**Finding the share of Si replaced by Hf that gives Si2GeN4 (P2_1/m) a chosen band gap**

At which share of Si replaced by Hf does the band gap of Si2GeN4 (P2_1/m) reach 1.865 eV, within 0.100 eV? Calculations with PBEsol in VASP answer this. The choice is limited to 0, 25, 50, 75 and 100 %, since these are the only settings at which runs can be made.

The first run, at 25 %, gives 2.729 eV.

This is too high. With only one run, the direction is not yet known, so a second run is made at 75 %. It gives 1.880 eV. This is within the tolerance of the target, so the search ends after two runs.